### Crystals that contain cobalt: screening by density

Target density: 7.263 g/cm³, within 0.400 g/cm³. Candidates: 13 crystals that contain cobalt. Calculated one by one, TPSS, VASP 6.6.1.

Known mean atomic mass for each candidate:

```
candidate,mean atomic mass (u)
BeCo (CsCl type),33.97
MnCo (CsCl type),56.94
AlGaCo2 (Heusler),53.64
CoSi2 (fluorite),38.37
Mn2CoNi (P4/mmm),56.88
NbCoNiIr (Pmmm),100.69
CoNiIrW (Pmmm),123.42
CoCu2SnTe4 (C2),101.89
FeCoNi4Pt2 (Pmmm),92.46
SrCo2P2 (I4/mmm),53.49
TaCo2Ir (P4/mmm),122.76
Co2Cu (P4/mmm),60.47
MnAlCo2 (Heusler),49.95
```

Earlier results on crystals that contain cobalt: mean atomic mass and density mostly rise together. A higher mean atomic mass usually means a higher density. This guides which candidate to try. Started with TaCo2Ir. Got 15.800 g/cm³. Too high. Next comes SrCo2P2, whose mean atomic mass is lower at 53.49 u. Its result is 5.428 g/cm³. Linear estimate: mean atomic mass near 65.75 u. Nearest remaining candidate is Co2Cu, at 60.47 u. Got 7.586 g/cm³. So this crystal meets the target of 7.263 g/cm³. Search finished after three runs.